### Selection among crystals of space group P-43m by bulk modulus

Among 10 crystals of space group P-43m, one with a bulk modulus of 42 GPa, within 4 GPa, is sought. Calculations use PET-OMAD-S in UPET 0.3.1, one candidate per run. Volume per atom for each candidate, from earlier calculations:

```
candidate	volume per atom (Å³)
SiSn3C4	14.329
Cd3HgTe4	34.352
Li4Zn4As3P	16.487
Al4As3N	18.984
ZrSn3C4	16.131
In3BN4	12.411
Mg3ZnS4	21.696
AlGa3P4	20.201
Hf4Ni4GeSn3	17.839
Mg4Ag4Sb3As	21.904
```

Guide for crystals of space group P-43m: a larger volume per atom mostly means a lower bulk modulus, according to earlier results.

First run: In3BN4, giving 170 GPa. Since the value exceeds the target, Cd3HgTe4 is chosen next for its larger volume per atom of 34.352 Å³. Result: 40 GPa. This crystal satisfies the requirement, so no further candidates are checked. Total: two runs.